## Solution: choosing one of the crystals of space group I4/mmm by its density

Here I look among 11 crystals of space group I4/mmm for one with a density of 7.726 g/cm³ within 0.200 g/cm³, calculating each candidate in turn with PBEsol in GPAW.

For every candidate the mean atomic mass is known beforehand:

\begin{tabular}{lr}
\hline
candidate & mean atomic mass (u) \\
\hline
Cs2AlInBr4Cl2 & 80 \\
Cs2CaF4 & 55 \\
Al3Ag & 47 \\
SrPd2As2 & 90 \\
Al3Cu & 36 \\
Al8CoCu2Ru & 42 \\
Ti4ZnAs4Se & 64 \\
SrLi2Ta2S7 & 57 \\
Al3Au & 69 \\
Na & 23 \\
Rb3YF6 & 46 \\
\hline
\end{tabular}

In earlier results for crystals of space group I4/mmm, the density is mostly higher when the mean atomic mass is higher. This tells me which candidate to try. My first choice is Al3Ag, which gives 4.755 g/cm³. The value is too low, so the next candidate is Cs2AlInBr4Cl2, with a higher mean atomic mass of 80 u. It yields 4.020 g/cm³. Contrary to the rule of thumb, Cs2AlInBr4Cl2 brings me further from the target. I note that the mean atomic mass is not all that counts and carry on. Since that falls short, I pick SrPd2As2, with the higher mean atomic mass of 90 u. Its result is 7.667 g/cm³. That matches the target of 7.726 g/cm³ within the tolerance, so I stop here.